### Finding the biaxial strain in the (0001) plane that gives FeIr (R-3m) the wanted mean nearest-neighbour distance

Goal: find the biaxial strain in the (0001) plane at which the mean nearest-neighbour distance of FeIr (R-3m) is 2.6035 Å, give or take 0.0002 Å. The calculations are done with PBEsol in Quantum ESPRESSO. Only a fixed set of settings is available for runs, namely -3, -1.5, 0, +1.5 and +3 %.

The first result, at 0 %, is 2.6018 Å.

Running +1.5 % next gives 2.6035 Å. The choice of side comes from the fact that stretching a crystal usually moves its atoms apart, and the value before it was too low. The target of 2.6035 Å is met within the tolerance, and the search ends here.